The search concerns 14 films that contain hafnium, and the goal is an electron affinity of 2.932 eV, within 0.080 eV. With r2SCAN in VASP, the candidates are calculated one at a time. For the structures themselves, a prior relaxation with PBEsol was used.

Values of the band gap, known from earlier calculations, are available for all candidates and are gathered below.

```
candidate          crystal structure                     film  band gap (eV)
HfO2(100)                          –    8 Å, O at the surface            4.6
Hf3SiO8(100)                    Cmmm                    9.9 Å            2.3
Hf3S2O4(100)                       –    8 Å, S at the surface            1.9
ZrHfSO3(010)                       –   10 Å, S at the surface            2.7
Zr3Hf2O10(001)                     –   8 Å, Hf at the surface            3.7
Hf2SO3(001)                        –   10 Å, S at the surface            3.1
Hf2WO6(010)                        –    8 Å, W at the surface            2.0
MgHfTiO5(001)                   C2/m                   10.1 Å            2.2
HfTiO4(100)                     C2/m                   12.1 Å            3.4
ZrHfSeO3(010)                      –  10 Å, Se at the surface            2.2
Hf2SeO3(001)                       –  10 Å, Se at the surface            2.6
HfPtSn2Te8(110)                    –  11 Å, Hf at the surface            0.4
La2MgHfSO5(11-20)                  –   11 Å, S at the surface            3.5
HfSiO4(100)                   P4/nbm                    5.0 Å            5.1
```

Within films that contain hafnium, earlier results show the electron affinity mostly falling as the band gap rises, so that a larger band gap points to a smaller electron affinity. This guides the selection.

A first calculation, for HfTiO4(100), yields an electron affinity of 4.310 eV. This is too high, so a crystal with a larger band gap comes next: HfO2(100), with 4.6 eV. It gives 2.939 eV. That matches the target of 2.932 eV within the tolerance, so this is the crystal that was looked for.